# Pressure and the band gap of ZnAl2SiO6 (P-3m1)

This section asks one question. What pressure gives ZnAl2SiO6 (P-3m1) a band gap of 0.596 eV, within 0.008 eV? Runs with LDA in GPAW settle it. These calculations start from structures relaxed beforehand with PBE+D3(BJ). The calculations can be done at 0, 1.5, 3 and 4.5 GPa only.

At 1.5 GPa, the first run yields 0.648 eV. The value is too high. A single run gives no direction, so we try 4.5 GPa. The result is 0.747 eV. Drawing a straight line through the last two results gives about -0.1 GPa. The run at 0 GPa, the nearest setting, yields 0.597 eV. The result lies within the tolerance. No further runs are needed.